We seek the uniaxial strain along z at which Si (diamond) has a minimum direct gap of 2.69 eV. A deviation of 0.01 eV is accepted. The minimum direct gap is calculated with r2SCAN, using the unnamed plane-wave code. Only the settings -3, -2.5, -2, -1.5, -1, -0.5 and 0 % can be computed. Values between them are not available.

We begin at 0 %. The result is 2.74 eV.

The value from the first run is too high. That run used the outermost setting, so nothing lies further in that direction. We therefore turn to −0.5 %, and obtain 2.70 eV. This lies within the tolerance of the target, so the search ends.